The question for Al2Ga2SbAs3 (Fmm2) is which pressure gives a lattice parameter c of 11.516 Å within 0.010 Å. Runs with PET-MAD-S 1.6 in UPET settle it. The setting can take the values 0, 1, 2, 3 and 4 GPa, and runs at intermediate settings are not possible.

The search begins at 2 GPa, which gives 11.456 Å. The current result is too low, and pressure usually shortens the lattice parameters. The search accordingly continues with 1 GPa and obtains 11.512 Å. At 1 GPa the result, 11.512 Å, is close enough to 11.516 Å. That ends the search after two runs.